# Target mean nearest-neighbour distance of YNbO4 (Cmmm) and the corresponding pressure

Calculations with r2SCAN in VASP 6.6.1 were used to find the pressure at which YNbO4 (Cmmm) attains a mean nearest-neighbour distance of 1.994 Å, within 0.001 Å. Results can be obtained at 0, 3, 6 and 12 GPa, and at no other settings.

The calculation at 0 GPa, the first of the series, gave 2.023 Å. Because pressure usually brings the atoms closer together, a value that is too high indicates on which side the next setting should lie. Accordingly, 3 GPa was tried, with a result of 2.015 Å.

By a linear estimate, the target is reached at about 10.9 GPa. The run at the nearest setting, 12 GPa, yielded 1.994 Å. This result is within the tolerance, so the search was concluded.